**MgO (rock salt): share of O replaced by S needed for a given density**

Looking for the share of O replaced by S that gives MgO (rock salt) a density of 2.973 g/cm³ (within 0.050 g/cm³). Using PBE+D3(BJ) in CP2K 2026.2. We can compute at 0, 25, 50 and 100 % and at no other settings.

Run 1, at 25 %, gives 3.118 g/cm³. Over the target. A second setting is needed, 0 %. Result is 3.511 g/cm³. Last step made it worse. Reversed to 50 %. Value: 2.892 g/cm³. No setting meets the target. The target of 2.973 g/cm³ lies between the results for 25 % and 50 %. Neither result is within the tolerance. The closest is 50 %, with 2.892 g/cm³. A straight line between the two results reaches 2.973 g/cm³ at about 41 %.